For CaGeH2O4 (I-42d), I'm looking for the pressure that gives a volume per atom of 9.582 Å³ ± 0.040 Å³, using PBEsol in VASP 6.6.1. The runs are limited to the following settings: 0, 3, 6 and 9 GPa.

Starting at 0 GPa gives 10.153 Å³. Pressure lowers the volume per atom. Given that the value is too high, 3 GPa is the sensible next setting, and it gives 9.856 Å³. A straight line through the last two runs reaches the target at about 5.8 GPa. The nearest available setting is 6 GPa, which gives 9.603 Å³. Good enough. The search ends here, after three runs in total.

The table below lists every run so far, oldest first.

\begin{tabular}{lr}
\hline
pressure (GPa) & volume per atom (Å³) \\
\hline
0 & 10.153 \\
3 & 9.856 \\
6 & 9.603 \\
\hline
\end{tabular}